We look for a crystal among 10 crystals that contain cadmium whose formation energy is -1.796 eV/atom, to within 0.040 eV/atom. Each candidate is calculated in turn, using WC in SIESTA 5.4.2. Below, the candidates are listed with their known mean atomic mass.

```
candidate    structure  mean atomic mass (u)
Mg3CdSe2S2          Pm                  50.9
Zn3CdSeS3         P3m1                  60.5
Cd2GeSnAs4         I-4                  89.5
K2ZnCdAs2        P-6m2                  67.6
Al2CdS4            I-4                  42.1
Zn5CdTe3Se3       P3m1                  88.3
Mn3Cd2O8          C2/m                  39.8
Cd5Se2S3          R-3m                  81.6
Cd5SeS4             Cm                  76.9
Cd2CoNiSb8         P-1                 109.7
```

Within crystals that contain cadmium, the mean atomic masses and formation energies from earlier results mostly rise together. A higher mean atomic mass thus points to a higher formation energy. This guides which candidate is tried next.

1. First, Zn3CdSeS3 is calculated. The result is -0.702 eV/atom.
2. The result exceeds the target. So we choose Mn3Cd2O8, whose mean atomic mass is lower at 39.8 u. Its result is -1.772 eV/atom.

This crystal fulfils the target of -1.796 eV/atom. The search is complete.